The aim is to find the pressure at which Fe2Ni3Pt3 (Cmmm) has a change in volume per atom of −2.241 % (within 0.300 %), using MACE-MPA-0 calculations carried out with MACE 0.3.16. Only the settings 5, 10, 15 and 20 GPa were accessible in the calculations.

At 10 GPa, the initial value is −4.042 %. One value that is too low does not indicate how the setting should change, so 5 GPa is tried next and gives −2.171 %.

Since this is within the tolerance, no further runs are needed, and the search is complete after two runs. To obtain −2.241 % exactly, interpolation between the runs suggests a setting of about 5.19 GPa.